### Search over pressure for the volume per atom of V (bcc)

V (bcc), volume per atom. Want 13.181 Å³, within 0.020 Å³. Will scan pressure. r2SCAN calculations in VASP. Settings are limited to 0, 1.5, 3 and 6 GPa. Other values cannot be run.

At 0 GPa the value is 13.282 Å³. The result is too high. From physics, pressure lowers the volume per atom. So the search goes to 1.5 GPa. It gives 13.182 Å³. The result is within the tolerance. The search is finished after two runs.